At what strain along [110] under uniaxial stress does the density of ZrPtGe (half-Heusler) come to 10.371 g/cm³, within a tolerance of 0.005 g/cm³? Calculations with PBEsol in Quantum ESPRESSO are used to find out. For this question the available runs cover -3, -2, -1 and 0 % only.

The first run, at 0 %, gives 10.334 g/cm³. The value so far is too low, and since stretching a crystal usually lowers its density, the next setting to try is −2 %, which gives 10.408 g/cm³.

Taking a straight line through the previous two runs, the target falls at about −1.0 %, and the closest setting that can be used, −1 %, produces 10.372 g/cm³. The value is close enough to the target of 10.371 g/cm³, which ends the search after three runs.